### Finding the thickness of a film with (11-20) faces that gives GeC (R-3m) a target mean nearest-neighbour distance

We run GPAW with PBE at several values of the thickness of a film with (11-20) faces until the mean nearest-neighbour distance of GeC (R-3m) lies within 0.0020 Å of 1.7095 Å. Runs are possible only at 4.9, 6.5, 8.1 and 9.8 Å, and the search therefore stays within this set.

The first run, at 9.8 Å, gives 1.7401 Å. An extreme setting opens the search, and its result exceeds the target. The remaining candidates therefore all lie on one side. The protocol now runs 6.5 Å and records 1.7224 Å. The value moves toward the target but falls short, so we go further, to 4.9 Å, and obtain 1.7085 Å. The run at 4.9 Å yields 1.7085 Å, which lies within the tolerance. The search ends after three runs.

The following table records each run in the sequence in which it takes place.

```json
[
  {"thickness (Å)": 9.8, "mean nearest-neighbour distance (Å)": 1.7401},
  {"thickness (Å)": 6.5, "mean nearest-neighbour distance (Å)": 1.7224},
  {"thickness (Å)": 4.9, "mean nearest-neighbour distance (Å)": 1.7085}
]
```